Exercise: at which share of N replaced by O does the lattice parameter b of ZrTi3N4 (Cmmm) reach 8.666 Å, within 0.001 Å? We answer this with calculations using PET-MAD-S 1.6 in UPET. The runs can be done at 0, 6.25, 12.5 and 25 %. No other settings are possible.

The first run is at 6.25 %. It gives 8.671 Å. We are too high, but one run cannot show the way. The next run is at 25 %. It gives 8.658 Å. Fit a straight line to the last two points. The target falls at about 13.5 %. So the next run is at 12.5 %. It gives 8.666 Å. This meets the target of 8.666 Å within the tolerance. The search took three runs.